Tuning the density of Sb (R-3m) through the strain along [0001] under uniaxial stress

The aim of this part of the work was to locate the strain along [0001] under uniaxial stress for which the density of Sb (R-3m) equals 6.29 g/cm³ within a tolerance of 0.01 g/cm³. The calculations were carried out with PBE in Quantum ESPRESSO. Since runs are possible only at -2.4, -1.2, 0, +1.2 and +2.4 %, the answer is restricted to these values.

An initial calculation at 0 % yields 6.33 g/cm³. It is known that stretching a crystal usually lowers its density. As the current result was too high, this pointed to +2.4 % as the next setting, and the run there gave 6.25 g/cm³.

From a linear estimate through the previous two runs, the target should lie at about +1.2 %. The closest setting that can be used is +1.2 %, and it gives 6.29 g/cm³. This value lies within the tolerance, so the search was complete after three runs.